### Finding the pressure that gives LaAlO3 (Imma) a chosen lattice parameter b

Calculations with SevenNet-0, run in SevenNet, can tell us at which pressure the lattice parameter b of LaAlO3 (Imma) comes to 7.5710 Å, within a tolerance of 0.0050 Å. The calculations can only be carried out at a fixed set of settings, namely 0, 2, 4 and 8 GPa.

The first run, at 8 GPa, gives 7.5173 Å. The value so far is too low. Since pressure usually shortens the lattice parameters, the next setting to try is 4 GPa, on the side this points to. It gives 7.5692 Å. This result is within the tolerance, which brings the search to an end.